**Searching crystals of space group P6_3/mmc for a chosen longitudinal speed of sound**

Using HSE06 in the unnamed plane-wave code, we search 13 crystals of space group P6_3/mmc for one with a longitudinal speed of sound of 7.593 km/s, allowing a deviation of 0.070 km/s. Candidates are calculated one at a time. Here are the candidates with their mean atomic mass, which is known in advance.

```
candidate	mean atomic mass (u)
LaZnSi	77.46
Al3Rh	45.96
Ta2Al3Pt	106.32
Ti2In	70.18
YTaN2	74.47
CdWN2	81.07
LuTaN2	95.98
Al3Co	34.97
ZnWN2	69.31
Ti2Zn	53.70
Ta2Al3Rh	90.96
Ta2Al3Ir	105.84
Nb2Al3Ni	54.24
```

Among crystals of space group P6_3/mmc, earlier results suggest that the longitudinal speed of sound is mostly lower when the mean atomic mass is higher. The search makes use of this trend. For LuTaN2, the first candidate, the calculated longitudinal speed of sound is 6.296 km/s. The value lies below the target. We therefore choose a crystal with a lower mean atomic mass, namely Nb2Al3Ni (54.24 u), which gives 7.354 km/s. The linear estimate from the last two results is a mean atomic mass of about 44.81 u. The closest remaining candidate is Al3Rh, with 45.96 u, and it yields 6.832 km/s. For Al3Rh, the value moved away from the target, contrary to the rule of thumb. This shows that the mean atomic mass does not decide everything, and we continue. Since the result is below the target, we look for a lower mean atomic mass. Al3Co, at 34.97 u, gives 7.571 km/s. This crystal is the one we were looking for, so the search ends after four runs.